At which biaxial strain in the (11-20) plane does the mean nearest-neighbour distance of ZnHgSeS (P3m1) reach 2.4579 Å, within 0.0008 Å? Calculations with vdW-DF-C09 in SIESTA 5.4.2 answer this. Only the settings -1, -0.5, 0, +0.5 and +1 % are available for a run, and the search stays within them.

We start at 0 % and obtain 2.4557 Å.

At this point the value is too low. The next run uses +0.5 %, because stretching a crystal usually moves its atoms apart, and it gives 2.4576 Å. That is close enough to the target of 2.4579 Å, and the search ends here.